**Screening crystals that contain copper by minimum direct gap**

The task: find, among 10 crystals that contain copper, a crystal whose minimum direct gap is 2.59 eV, within 0.06 eV. Each candidate gets its own PBEsol0 calculation in VASP. All structures here are relaxed beforehand with r2SCAN. Our starting point is the mean atomic mass of each candidate, listed below.

```
candidate,structure,mean atomic mass (u)
Cu3AsS4,Pmn2_1,49.2
NaCu7O4,C2/m,44.3
CuBiF4,R-3m,58.1
TlCu7O4,C2/m,59.4
Cu7AgO4,C2/m,51.4
CuBiBr4,R-3m,98.7
InCuTe2,I-42d,108.4
CdCu2SnSe4,I-42m,84.3
LiCu7O4,C2/m,43.0
MgCu2GeSe4,I-42m,67.5
```

For crystals that contain copper, earlier results link a higher mean atomic mass to a smaller minimum direct gap in most cases. We let this steer the search. We begin the search with MgCu2GeSe4 and obtain 1.76 eV. That is too low, so we turn to a crystal with a lower mean atomic mass: NaCu7O4, with 44.3 u. It gives 3.04 eV. We fit a straight line to the last two results and read off a mean atomic mass of about 52.5 u. Next is Cu7AgO4, whose mean atomic mass of 51.4 u is closest. It gives 2.57 eV. The result lies within the tolerance of the target, which makes this the crystal we seek.